**Crystals that contain selenium: search for a given effective hole mass**

The question was which of 13 crystals that contain selenium has an effective hole mass of 0.916 mₑ, within 0.030 mₑ. We calculated the effective hole mass for one candidate at a time with optB88-vdW in SIESTA. All calculations started from structures that had been relaxed with r2SCAN+D3(BJ). The table below lists the band gap of each candidate, taken from earlier calculations.

| candidate | band gap (eV) |
|---|---|
| ScAsTeSe2 (R3m) | 0.4 |
| MoSe2 (R3m) | 0.9 |
| WMoSe3S (Cm) | 0.9 |
| HfSnSe2S2 (P3m1) | 0.6 |
| HfSeS (P2_1/m) | 0.8 |
| Sn2Se3S (Pc) | 0.7 |
| Mo2SeS3 (P2_1/m) | 0.8 |
| BiAsTeSe2 (R3m) | 0.4 |
| GaIn3Se3S (P3m1) | 0.5 |
| In3Se2S (Cm) | 0.5 |
| HfSeS (C2/m) | 0.8 |
| GaInSe2 (P3m1) | 0.5 |
| ZrSnSe2S2 (P3m1) | 0.6 |

We used a trend from earlier results for crystals that contain selenium: those with a larger band gap mostly have a larger effective hole mass.

1. A first calculation for HfSeS (P2_1/m) gave 0.295 mₑ.
2. Since the result was too low, we chose MoSe2, with a larger band gap (0.9 eV). Its result was 0.935 mₑ.

This was the crystal we were looking for, so the search ended after two runs.